Which of the crystals that contain potassium has the wanted maximum zone-centre phonon frequency without LO shift

Our goal is a maximum zone-centre phonon frequency without LO shift of 783 cm⁻¹, within 30 cm⁻¹, among 13 crystals that contain potassium. We run SevenNet-l3i5 in SevenNet on one candidate at a time.

The table below lists the mean nearest-neighbour distance of each candidate, taken from earlier calculations.

| candidate | mean nearest-neighbour distance (Å) |
|---|---|
| KLaHf2O6 (Amm2) | 2.19 |
| K2TaBiO6 (Amm2) | 2.16 |
| KTa2HO6 (R3) | 1.87 |
| KNb2BiO6 (P4/mmm) | 2.20 |
| KScTi2O6 (Pmm2) | 1.96 |
| KNaNbVO6 (Pmmm) | 2.10 |
| K3Ta2NbO9 (P4/mmm) | 2.18 |
| K3Sb (Fm-3m) | 3.72 |
| KScSn2O6 (Amm2) | 2.11 |
| KNaZrN2 (P-4m2) | 2.36 |
| K4HgP2 (R-3m) | 2.94 |
| KSiB12 (P4/mmm) | 1.87 |
| RbKZn2F6 (P4/mmm) | 2.24 |

Among crystals that contain potassium, a larger mean nearest-neighbour distance mostly goes with a lower maximum zone-centre phonon frequency without LO shift, according to earlier results. That helps us decide which candidate to try.

We start with K4HgP2, which gives 322 cm⁻¹.

To bring the result up, we choose KNb2BiO6, whose mean nearest-neighbour distance of 2.20 Å is smaller. Its result is 641 cm⁻¹.

The value is below the target, so we go to a smaller mean nearest-neighbour distance. KScTi2O6, with 1.96 Å, gives 763 cm⁻¹.

Its value is close enough to 783 cm⁻¹, which makes it the crystal we wanted. The search took three runs.